At which biaxial strain in the (001) plane does the volume per atom of PdH12N6O4 (C2/m) come to 8.86 Å³, within 0.02 Å³? I settle this with rev-vdW-DF2 calculations in VASP 6.6.1. The protocol allows runs at 0, +1.2, +2.4 and +3.6 % and at no other settings.

My first calculation is at 0 %, with a result of 8.71 Å³.

The last run left the value too low. Given that stretching a crystal usually gives it more volume, the next setting should be +1.2 %. With it I get 8.87 Å³. This is within the tolerance, so I stop here.